Search for the pressure that brings the Poisson's ratio of MgS (rock salt) to 0.2515, within 0.0020, using PBEsol calculations in VASP. Calculations are limited to the settings 0, 5, 10 and 15 GPa.

First run at 0 GPa: 0.2168. A value below the target at the end of the range leaves only one direction open. The run with 5 GPa comes next and gives 0.2336. The last two runs, joined by a straight line, meet the target at roughly 10.3 GPa. Using 10 GPa, the nearest available, gives 0.2470. Not there yet, though the trend is right. The run at 15 GPa gives 0.2580. The target of 0.2515 lies between the results of the neighbouring settings 10 GPa and 15 GPa. Both fall outside tolerance, so the search stops here. 10 GPa is the nearer, at 0.2470. A straight line between them meets the target at roughly 12.0 GPa.